The search covers 13 films with (010) faces that contain tellurium, with a target ionisation energy of 5.17 eV and a tolerance of 0.05 eV. Calculations are made with PBEsol in the unnamed code, one candidate at a time.

The table below lists the band gap of every candidate, as obtained in earlier calculations.

```
candidate          crystal structure    film  band gap (eV)
ZrInAgTe3(010)                P2_1/m   8.2 Å           0.69
Pb2Bi2Te5(010)                    Cm  12.7 Å           0.84
Sc2GeTe3Se(010)                 Imm2  14.5 Å           0.25
Mg2Zn4Te3S3(010)                  Cm   6.2 Å           2.40
GeTe2O6(010)                  P2_1/c  13.8 Å           2.56
Zn2CdHg2Te5(010)                Imm2   4.5 Å           1.50
Mg2Zn3Te5(010)                   R3m   6.6 Å           1.95
Mg2Zn2CdTe5(010)                Imm2   6.7 Å           1.72
Ag2SiTe3(010)                 Cmc2_1   7.6 Å           0.84
GeSnSb2Te5(010)                   Cm  12.2 Å           0.49
Zn5TeSe2S2(010)                 Imm2   4.0 Å           1.88
Ge4Sn2Te3Se3(010)                 Cm  18.8 Å           0.31
ZnCd3HgTe5(010)                   Cm   6.8 Å           1.37
```

The choice is guided by a trend seen in earlier results for films with (010) faces that contain tellurium: the band gap and the ionisation energy mostly rise together.

For Ag2SiTe3(010), the first candidate, the ionisation energy comes out as 5.00 eV. Since the value is too low, ZnCd3HgTe5(010) is calculated next for its larger band gap of 1.37 eV. The result is 5.16 eV. With two runs made in total, this crystal is identified as the one sought.